# In-plane stress of BaFeCoAs2 (I-4m2) as a function of biaxial strain in the (001) plane

This section determines the biaxial strain in the (001) plane at which the in-plane stress of BaFeCoAs2 (I-4m2) reaches -1.600 GPa, within 0.300 GPa. The question is answered by calculations with PBE in VASP 6.6.1. Calculations can be performed only at the following settings: -2, -1, +1 and +2 %.

The starting point is -2 %, which gives -3.011 GPa. The result so far is too low. The relation that more stretching needs more tensile stress determines the side on which the search continues, and the calculation at +1 % yields 1.392 GPa. Drawing a straight line through the two most recent runs gives an estimate of about -1.0 %. Of the available settings, -1 % lies nearest, and the run there gives -1.475 GPa. This value lies within the tolerance, and the search concludes.